**Which of the sheets that contain yttrium has the wanted electron affinity?**

In this part we want to find which of 8 sheets that contain yttrium has an electron affinity of 4.484 eV, within 0.090 eV. The electron affinity is calculated for one candidate at a time with PBEsol in VASP. Earlier calculations give us the mean nearest-neighbour distance of each candidate, listed in the following table.

| candidate | mean nearest-neighbour distance (Å) |
|---|---|
| YCl3 | 2.63 |
| Y2Te2Se | 2.95 |
| Y2Se3 | 2.78 |
| Y2TeSe2 | 2.87 |
| YTe2I2 | 2.86 |
| YSbS3 | 2.60 |
| YClO | 2.47 |
| YBrO | 2.52 |

Our choice was guided by earlier results for sheets that contain yttrium, where those with a larger mean nearest-neighbour distance mostly also have a larger electron affinity.

First we calculated YClO: 2.298 eV.

That falls short of the target. Moving to a larger mean nearest-neighbour distance, we tried YTe2I2 at 2.86 Å, which gives 4.539 eV.

This matches 4.484 eV within the tolerance, so the search is over.